# On the biaxial strain in the (010) plane required for a specified minimum direct gap in Sn4Se5S3 (Cm)

Calculations with PBEsol in GPAW are used to find the biaxial strain in the (010) plane at which the minimum direct gap of Sn4Se5S3 (Cm) matches 0.303 eV, with a tolerance of 0.008 eV. Runs were possible at -2, -1, 0, +1 and +2 % only, and the discussion below is confined to these settings.

The first calculation, at 0 %, gives 0.262 eV. This value is below the target, and a single run does not reveal in which direction the setting should change. A second calculation is therefore made at +2 %, giving 0.169 eV. A linear estimate based on the last two runs places the target near −0.9 %. The closest setting that can be used is −1 %, and there the result is 0.306 eV. The result agrees with the target of 0.303 eV to within the tolerance, so no further runs are required.